Among 10 crystals that contain oxygen I want to find one with a density of 8.3 g/cm³, within 0.1 g/cm³. The density is computed with PBEsol in GPAW for one candidate after another. I already know the mean atomic mass of all candidates. Here it is:

\begin{tabular}{lrr}
\hline
candidate & structure & mean atomic mass (u) \\
\hline
LaNiO3 & cubic perovskite & 49.1 \\
Ta3SbO10 & P4mm & 58.9 \\
SrHfAl2O6 & I-42m & 41.6 \\
CuPbO2 & P4/mmm & 75.7 \\
Mg2SnO4 & spinel & 33.0 \\
NaNbO3 & R3c & 32.8 \\
Ba4ZrTi2SnO12 & Pmm2 & 52.3 \\
LaNiO3 & R-3c & 49.1 \\
PbSb2O6 & P-31m & 60.7 \\
Mg2ZnCdO4 & Pm & 36.3 \\
\hline
\end{tabular}

Earlier results tell me that, for crystals that contain oxygen, the density mostly follows the mean atomic mass. This guides which candidate I try next.

For Ba4ZrTi2SnO12, the first candidate, I find 6.4 g/cm³. The result is too low. The next candidate should have a higher mean atomic mass, so I take CuPbO2, with 75.7 u, and obtain 9.3 g/cm³. Since the value lies above the target, I choose a crystal with a lower mean atomic mass. This is PbSb2O6 (60.7 u), which gives 6.9 g/cm³. Let me sum up where the search stands after three runs. Judging by the results and the rule I followed, the mean atomic mass I need lies between 60.7 u and 75.7 u. No candidate left untried has a mean atomic mass in that window. The best I found was 9.3 g/cm³, for CuPbO2.